# Search over biaxial strain in the (001) plane for a target density of WO3 (P4/nmm)

The aim was to find the biaxial strain in the (001) plane at which the density of WO3 (P4/nmm) reached 6.987 g/cm³, within 0.010 g/cm³. This was determined by calculations with LDA in Quantum ESPRESSO. Only the settings -1.6, -0.8, 0, +0.8 and +1.6 % were accessible to the calculations.

A first calculation was carried out at 0 % and gave 7.057 g/cm³. The current value was too high, and because stretching a crystal usually lowers its density, the search turned to the side this implied. At +0.8 % the result was 6.985 g/cm³. As this was within the tolerance, the search stopped at that point. Interpolation between the runs indicated that exactly 6.987 g/cm³ would be reached at about +0.778 %.